Which biaxial strain in the (111) plane brings the minimum direct gap of PbSe (rock salt) to 0.376 eV? We accept anything within 0.004 eV. To find out, we run PBE in GPAW. Nothing between the listed points is computed. The available settings are -1, 0, +1 and +2 %.

Start with −1 %. The value comes out at 0.338 eV. At the extreme setting used first, the computed value is too low. The remaining settings lie on a single side, and +1 % is taken next. It gives 0.398 eV.

Draw a straight line through the last two runs. It hits the target at about +0.3 %. The nearest setting we can use is 0 %, and it gives 0.378 eV. That is close enough to the target. The search took three runs.